At which pressure does the change in volume per atom of PbTiO3 (P4mm) come to -3.82 %, within 0.20 %? Calculations with PBEsol in SIESTA answer this. Keep in mind that calculations are possible at 2.5, 5, 7.5 and 10 GPa only.

The first run, at 2.5 GPa, gives -2.04 %.

Since the starting setting was an extreme one and its result came out too high, the search can only move in one direction. Trying 5 GPa gives -3.70 %. The target of -3.82 % is now met within the tolerance, and the search is complete.